# Crystals of space group I4/m that contain nitrogen with a chosen Debye temperature

This entry searches 8 crystals of space group I4/m that contain nitrogen for one with a Debye temperature of 739.2 K, within 10.0 K. Each candidate is calculated in turn with PET-OMAD-S in UPET. Earlier calculations already give the volume per atom for every candidate, as listed here.

\begin{tabular}{lr}
\hline
candidate & volume per atom (Å³) \\
\hline
ZrHf4N5 & 11.449 \\
Hf5CN4 & 11.540 \\
Sc4AlN5 & 10.626 \\
YAl4N5 & 9.704 \\
ZrTi4N5 & 9.846 \\
Sc4InN5 & 11.419 \\
YIn4N5 & 12.944 \\
Y4HfN5 & 13.530 \\
\hline
\end{tabular}

The choice here is guided by earlier results for crystals of space group I4/m that contain nitrogen, where a larger volume per atom has mostly come with a lower Debye temperature.

The search starts with YAl4N5, which gives 871.4 K. To bring the value down, a crystal with a larger volume per atom is needed. Sc4AlN5, with a volume per atom of 10.626 Å³, gives 903.4 K. With Sc4AlN5, the result went the wrong way. The volume per atom alone does not decide the outcome, and the search carries on. Since the result is above the target, a crystal with a larger volume per atom comes next. Hf5CN4, at 11.540 Å³, gives 505.6 K. A linear estimate from the last two results points to a volume per atom of about 11.003 Å³. Sc4InN5, at 11.419 Å³, is the nearest of those left, and its result is 736.5 K. This crystal is within the tolerance, and the search is complete.